Using FLEUR and PBEsol, a series of runs was performed on AlGaCu2O4 (P-3m1) to locate the biaxial strain in the (0001) plane at which its minimum direct gap equals 2.00 eV within 0.01 eV. Calculations are available only at -1.2, 0, +1.2 and +2.4 %.

The search begins at 0 %, where the result is 2.10 eV. As the value exceeds the target and the direction is not yet known, the next run is placed at +1.2 %. It gives 2.04 eV.

According to a straight line through the last two values, the target should be met at roughly +2.0 %. The run at +2.4 %, the nearest setting available, gives 1.98 eV. Neither +1.2 % nor +2.4 %, the two neighbouring settings whose results enclose 2.00 eV, comes within the tolerance. The nearer result belongs to +2.4 % and amounts to 1.98 eV. A linear estimate between the two points gives about +2.0 % for the target.